Which of 9 crystals that contain indium reaches a maximum zone-centre phonon frequency without LO shift of 216.1 cm⁻¹, within 20.0 cm⁻¹? To answer this, the maximum zone-centre phonon frequency without LO shift is calculated with PBEsol+D3 in SIESTA, one candidate after another.

As a starting point, the table below collects the mean nearest-neighbour distance of each candidate, as obtained in earlier calculations.

```json
[
  {"candidate": "InCuO2", "structure": "R-3m", "mean nearest-neighbour distance (Å)": 1.9187},
  {"candidate": "GaInN2", "structure": "P3m1", "mean nearest-neighbour distance (Å)": 1.9962},
  {"candidate": "GaInAs2", "structure": "P3m1", "mean nearest-neighbour distance (Å)": 2.5056},
  {"candidate": "InSe", "structure": "C2/m", "mean nearest-neighbour distance (Å)": 2.6799},
  {"candidate": "GaIn3Sb2As2", "structure": "P-4m2", "mean nearest-neighbour distance (Å)": 2.6553},
  {"candidate": "AlInAs2", "structure": "R3m", "mean nearest-neighbour distance (Å)": 2.4996},
  {"candidate": "GaIn3Se4", "structure": "P3m1", "mean nearest-neighbour distance (Å)": 2.6077},
  {"candidate": "InP", "structure": "zinc blende", "mean nearest-neighbour distance (Å)": 2.5468},
  {"candidate": "GaIn2As3", "structure": "I-4m2", "mean nearest-neighbour distance (Å)": 2.5577}
]
```

The choice of candidates is guided by earlier results for crystals that contain indium, in which the maximum zone-centre phonon frequency without LO shift is mostly lower where the mean nearest-neighbour distance is larger. Starting with GaIn2As3, the calculation gives a maximum zone-centre phonon frequency without LO shift of 245.8 cm⁻¹. Because the value exceeds the target, GaIn3Se4 is tried next, since its mean nearest-neighbour distance of 2.6077 Å is larger. It returns 269.2 cm⁻¹. With GaIn3Se4, the result moves away from the target rather than towards it, indicating that the mean nearest-neighbour distance is not the whole story. The search continues with the remaining candidates. With the value too high, the next choice is InSe, which has a larger mean nearest-neighbour distance of 2.6799 Å and gives 221.3 cm⁻¹. With this result, the crystal in question is identified as the one that was sought, after three runs in total.